## Search over biaxial strain in the (11-20) plane for a target band gap in GaAlN2 (R-3m)

We want to know the biaxial strain in the (11-20) plane at which GaAlN2 (R-3m) has a band gap of 1.86 eV, to within 0.02 eV. The runs below were done with PBEsol in Quantum ESPRESSO. Keep in mind that runs exist for -1, 0, +1 and +2 % only.

The first run, at 0 %, gives 2.27 eV. The result is above the target. A single run does not tell us the direction, so a second one follows at −1 %, giving 2.28 eV. This step took us away from the target, so we go to the other side, to +1 %. The result is 2.06 eV. From a linear estimate based on the last two runs, the target should lie at about +2.8 %. Running at +2 %, the closest available setting, gives 1.85 eV. Since this is within the tolerance, the search is complete.